Locating a wanted formation energy among crystals that contain tin

Among 15 crystals that contain tin, the search looks for a formation energy of -0.888 eV/atom, within 0.040 eV/atom. Each candidate receives its own calculation with PBE+D3(BJ) in GPAW. Each candidate comes with a known mean atomic mass, given below.

| candidate | structure | mean atomic mass (u) |
|---|---|---|
| ZrHfSnTe6 | P3m1 | 128 |
| Ti2NbSnS8 | P-1 | 47 |
| NbSnS4 | P2/m | 57 |
| ZnSn2O3 | P2_1/m | 58 |
| ZnSnO2 | I4mm | 54 |
| NbSn2Se6 | C2/m | 89 |
| ZrSn2S6 | P-3m1 | 58 |
| TiSnS4 | Cm | 49 |
| Nb3SnSe2S6 | Pm | 62 |
| Sn3TeSe3S2 | Cm | 87 |
| ReSn3Se2S6 | P3m1 | 74 |
| W3SnSe2S6 | Pm | 85 |
| Sn4Se7S | Pm | 88 |
| GaGeSnSb3Te8 | Pm | 118 |
| GeSnSe2S2 | Pm | 69 |

Earlier results for crystals that contain tin show that those with a higher mean atomic mass mostly have a higher formation energy. This guides the choice of candidates. Starting with ZrHfSnTe6, the search obtains -0.594 eV/atom. Too high. A candidate with a lower mean atomic mass follows, namely GaGeSnSb3Te8 at 118 u, and yields -0.078 eV/atom. Contrary to the rule of thumb, the value for GaGeSnSb3Te8 lies further from the target, so other factors besides the mean atomic mass play a part. Since the value lies above the target, the search picks GeSnSe2S2, whose mean atomic mass of 69 u is lower. It gives -0.332 eV/atom. The result exceeds the target. The search moves to a lower mean atomic mass and takes TiSnS4 (49 u), which gives -0.908 eV/atom. The search ends here, after four runs, with this crystal as the answer.